**Crystals that contain gallium: a search on band gap**

Which of 14 crystals that contain gallium gives a band gap of 1.47 eV? We accept results within 0.09 eV. Calculations use LDA in the unnamed plane-wave code, one candidate at a time.

Earlier calculations cover the volume per atom of each candidate. The values are collected in this table.

```
candidate,structure,volume per atom (Å³)
GaInAs2,R3m,24.66
GaCuSe2,chalcopyrite,20.79
GaSb3,I4/mmm,23.76
GaN,P6_3/mmc,10.87
GaGeTe,R-3m,26.51
GaIn15O24,R-3,12.53
GaAlAs2,P-4m2,22.14
ScGa7N8,Fmm2,11.02
NaGa4,I4/mmm,18.71
GaAlN2,Cm,10.64
GaSb3,Fm-3m,23.76
Nb4GaSe8,F-43m,20.89
ScGa7N8,Cm,11.39
GaSb,Immm,22.12
```

Earlier results for crystals that contain gallium show a trend. Those with a larger volume per atom mostly have a smaller band gap. We use this to guide the choice.

The search begins with GaAlN2, which gives 3.16 eV. Too high. We move to a larger volume per atom and try GaCuSe2 (20.79 Å³). The result is 0.17 eV. Too low. We move to a smaller volume per atom and try GaIn15O24 (12.53 Å³). The result is 1.22 eV. This is too low. So we pick a crystal with a smaller volume per atom: ScGa7N8 (Fmm2), at 11.02 Å³. It gives 1.50 eV. This crystal matches the target within the tolerance. The search is done.